This section reports on a search for the strain along [111] under uniaxial stress at which CsMgF3 (cubic perovskite) attains a mean nearest-neighbour distance of 2.2797 Å, with a tolerance of 0.0010 Å. All runs use PBE+D3(BJ) in VASP 6.6.1. The runs are restricted to -3, -1.5, 0, +1.5 and +3 %, and no other settings are available.

The initial run was made at −3 % and produced 2.2604 Å.
Because stretching a crystal usually moves its atoms apart, a value that is too low indicates which side of the range to pursue. The run at −1.5 % was chosen on that basis and yields 2.2701 Å.
A straight line through the last two runs reaches the target at about 0.0 %. The nearest available setting is 0 %, which gave 2.2803 Å.
At 0 %, the result of 2.2803 Å lies within the tolerance, and the search was concluded after three runs.